For Bi3SbTe4S2 (Cm), I searched for the share of Te replaced by Se that sets its volume per atom to 27.50 Å³, within 0.20 Å³, using r2SCAN+D3(BJ) in VASP. I could only run the calculations at 0, 25, 50, 75 and 100 %, so the answer has to come from those settings.

I started at 50 % and got 29.69 Å³. That is too high, and one run does not tell me which way to go, so I tried 25 % next. It gives 30.47 Å³. That step went the wrong way, so I tried 75 %, on the other side. It gives 28.53 Å³. The direction was right, the distance too short. At 100 %, further on, I get 27.54 Å³. Since this is within the tolerance, there was no need for another run.